Which of the crystals of space group R3m that contain nitrogen has the wanted elastic constant C13

The task is to pick from 14 crystals of space group R3m that contain nitrogen the one whose elastic constant C13 is 70.25 GPa, to within 5.00 GPa. Each candidate in turn is calculated with PET-MAD-S 1.6, using UPET 0.3.1.

We already know the volumes per atom from earlier calculations. They are:

```
candidate   volume per atom (Å³)
InAlN2                     12.89
ZrGe2N4                    11.27
ZnSnN2                     13.56
MgGeN2                     11.94
Al2PN                      14.89
InBSbN                     17.36
YSc2In2N5                  12.44
GaIn6As5N2                 23.60
HfSi4GeN8                   9.39
Al4Sb2PN                   21.81
NaAsNF                     12.85
B5P2N3                      8.10
Hf2Nb2C3N                  11.67
HfNb4C2N3                  11.28
```

Earlier results on crystals of space group R3m that contain nitrogen show volume per atom and elastic constant C13 moving in opposite directions in most cases. So a larger volume per atom points to a lower elastic constant C13.

First comes ZrGe2N4, with a result of 128.88 GPa.

This lies above the target. We move to a larger volume per atom and pick InBSbN (17.36 Å³). It gives 35.36 GPa.

A straight line through the last two results puts the target at a volume per atom of about 15.09 Å³. The closest remaining candidate is Al2PN, at 14.89 Å³. It gives 70.66 GPa.

So this crystal is the one. The search took three runs.